The strain along [001] under uniaxial stress is sought at which La4Cu2AgHgSb8 (I-42m) has a volume per atom of 26.27 Å³ (tolerance 0.02 Å³). Runs are done with PBE in VASP 6.6.1. No settings other than -3, -2, -1 and 0 % can be run.

Run 1 at 0 %: 26.39 Å³.

The result so far is too high, and stretching a crystal usually gives it more volume. On that basis the search continues with -2 %, which returns 26.14 Å³.

By a linear estimate the target lies at about -1.0 %. The nearest setting, -1 %, is run next and gives 26.26 Å³.

This agrees with the target within tolerance, which ends the search.